There are 10 crystals that contain arsenic to choose from. We want one with a band gap of 0.86 eV, give or take 0.05 eV. We calculate one candidate at a time with TPSS in VASP 6.6.1. The structures used here come from an earlier relaxation with PBEsol.

The following table lists the mean atomic mass of the candidates, which is already known.

```json
[
  {"candidate": "Ga3As2P (P3m1)", "mean atomic mass (u)": 65},
  {"candidate": "Ag5AsS4 (Cmc2_1)", "mean atomic mass (u)": 74},
  {"candidate": "Ga3InSbAs3 (Amm2)", "mean atomic mass (u)": 84},
  {"candidate": "K4Ag2BiAs (Amm2)", "mean atomic mass (u)": 82},
  {"candidate": "LuSbAs (C2)", "mean atomic mass (u)": 124},
  {"candidate": "In7SbAs5P (R3m)", "mean atomic mass (u)": 95},
  {"candidate": "SrZnAsI (Pmm2)", "mean atomic mass (u)": 89},
  {"candidate": "GaInSbAs (Pmm2)", "mean atomic mass (u)": 95},
  {"candidate": "TaNb3As2P2 (Cm)", "mean atomic mass (u)": 84},
  {"candidate": "GaAlAs2 (Cm)", "mean atomic mass (u)": 62}
]
```

Earlier results for crystals that contain arsenic show a trend. Those with a higher mean atomic mass mostly have a smaller band gap. I used this to choose the next candidate. First we calculate Ga3As2P. It gives 0.99 eV. This is too high. So we pick a crystal with a higher mean atomic mass: Ag5AsS4, with 74 u. It gives 0.84 eV. This is within the tolerance of the target. So this is the crystal we were looking for.